Problem: find the pressure at which the density of HfTiPb2O6 (Amm2) reaches 9.520 g/cm³ within 0.040 g/cm³. The density is calculated with PBEsol in VASP. Runs can be performed at 0, 1.5, 3 and 6 GPa, and at no other setting.

A first calculation at 0 GPa returns 9.247 g/cm³. It is known that pressure raises the density. With the present value too low, the next run uses 3 GPa and gives 9.454 g/cm³. The change was in the correct direction but too small. Continuing to 6 GPa gives 9.633 g/cm³. The target 9.520 g/cm³ is bracketed by the results for the adjacent settings 3 GPa and 6 GPa, and neither result is within the tolerance. Of the two, 3 GPa comes closer, at 9.454 g/cm³. Interpolating linearly, the target would be reached near 4.1 GPa.